We search 12 tantalum-doped crystals that contain nitrogen for a substitution energy of 1.6 eV. The tolerance is 0.1 eV. Candidates are calculated one after the other with r2SCAN in VASP. The table lists the change in volume per atom of each candidate, taken from earlier calculations.

\begin{tabular}{lrrr}
\hline
candidate & crystal structure & defect & change in volume (\%) \\
\hline
Nb2Cr2CN & P4mm & Ta-doped, cell of 24 atoms & -0.071 \\
Hf5N4 & R-3m & Ta-doped, cell of 36 atoms & -0.420 \\
ZrTi2N3 & P-3m1 & Ta-doped, cell of 24 atoms & -1.108 \\
WMo7N8 & Pmm2 & Ta-doped, cell of 32 atoms & 0.460 \\
V2CN & P4/mmm & Ta-doped, cell of 32 atoms & 2.034 \\
Nb4Al2CN & P-3m1 & Ta-doped, cell of 32 atoms & -0.091 \\
NbCrN & P4/nmm & Ta-doped, cell of 24 atoms & -0.032 \\
ZrHf3N4 & P4/mmm & Ta-doped, cell of 32 atoms & -0.815 \\
W4MoN5 & P-6m2 & Ta-doped, cell of 40 atoms & 0.470 \\
Zr3HfN4 & Pm-3m & Ta-doped, cell of 32 atoms & -0.478 \\
Hf4CN & Cmmm & Ta-doped, cell of 24 atoms & -0.977 \\
Zr2NbC2N & P-3m1 & Ta-doped, cell of 24 atoms & -0.129 \\
\hline
\end{tabular}

In earlier results for tantalum-doped crystals that contain nitrogen, a lower substitution energy mostly comes with a larger change in volume per atom. Candidates are chosen with this in mind.

A first calculation, for Ta-doped Nb4Al2CN, gives 0.0 eV. Since the value is too low, we try Ta-doped ZrTi2N3. Its change in volume per atom of −1.108 % is smaller. The result is 1.6 eV. This crystal matches the target of 1.6 eV. No further candidates are needed.